PBE+D3 calculations in VASP, one candidate at a time, are used to find which of 13 crystals of three elements has a band gap of 2.717 eV to within 0.100 eV. Structures were relaxed beforehand with PBEsol. Already available for all candidates is the mean atomic mass:

| candidate | mean atomic mass (u) |
|---|---|
| In2PF (P4/nmm) | 69.90 |
| Ge18SnC5 (P31m) | 61.92 |
| AlAgS2 (P3m1) | 49.74 |
| Si2Sn3C3 (Pm) | 56.04 |
| Cs2SnCl6 (Fm-3m) | 66.36 |
| SiGe2Sn (I-42d) | 73.01 |
| Al4AsP3 (Amm2) | 34.47 |
| Cd4CuAs3 (P-6m2) | 92.24 |
| AlCuO2 (R-3m) | 30.63 |
| AlInS3 (R3c) | 47.60 |
| InAuSn (R-3m) | 143.50 |
| K2Ga3In3 (R3m) | 78.98 |
| Ge3SnO8 (C2) | 38.72 |

Among crystals of three elements, a higher mean atomic mass has mostly gone with a smaller band gap in earlier results. The search uses this to pick candidates. InAuSn is calculated first and gives 0.000 eV. To bring the value up, Cs2SnCl6 is chosen for its lower mean atomic mass (66.36 u). Result: 2.684 eV. The result is close enough to 2.717 eV, and the search ends with this crystal.